At what strain along [001] under uniaxial stress does PbTiO3 (P4mm) arrive at a volume per atom of 14.045 Å³, give or take 0.010 Å³? The search below answers this with PBE calculations in Quantum ESPRESSO. Runs are available at -2.25, -1.5, -0.75 and 0 % and at no other settings.

A first calculation at 0 % yields 14.081 Å³. So far the result is too high. Physics offers a guide here: stretching a crystal usually gives it more volume. Following that hint, the next run uses -0.75 % and yields 14.014 Å³. The search closes without a match. The target of 14.045 Å³ lies between the results for -0.75 % and 0 %, two adjacent settings, but both miss by more than the tolerance allows. Of the pair, -0.75 % comes nearest with 14.014 Å³. Interpolating linearly between them puts the target at about -0.40 %.